Calculations with PET-MAD-S 1.6 in UPET 0.3.1, made for one candidate at a time, are used to identify which of 8 sulfur-doped crystals that contain selenium has a substitution energy of -0.19 eV, within 0.01 eV. Earlier calculations give the change in volume per atom of each candidate, as listed below.

```
candidate  crystal structure                     defect  change in volume (%)
OsSe2                   Pa-3  S-doped, cell of 24 atoms                 -1.01
K3BaSe2Cl             P4/mmm  S-doped, cell of 28 atoms                 -0.13
MgHgSe2                P-4m2  S-doped, cell of 32 atoms                 -0.88
PtTeSe                  P3m1  S-doped, cell of 27 atoms                 -0.62
Zn2TeSe                   P2  S-doped, cell of 24 atoms                 -3.03
PbSe               rock salt  S-doped, cell of 32 atoms                 -0.62
Cu3PSe4               Pmn2_1  S-doped, cell of 32 atoms                 -1.07
Cu3SbSe4               I-42m  S-doped, cell of 32 atoms                 -0.97
```

Guided by earlier results for sulfur-doped crystals that contain selenium, in which a larger change in volume per atom mostly came with a higher substitution energy, the search picks its candidates accordingly. Calculation begins with S-doped PtTeSe, which gives 0.09 eV. The value is above the target. Moving to a smaller change in volume per atom, the search turns to S-doped Cu3SbSe4 (-0.97 %), which gives -0.20 eV. That crystal meets the target of -0.19 eV, and the search stops here.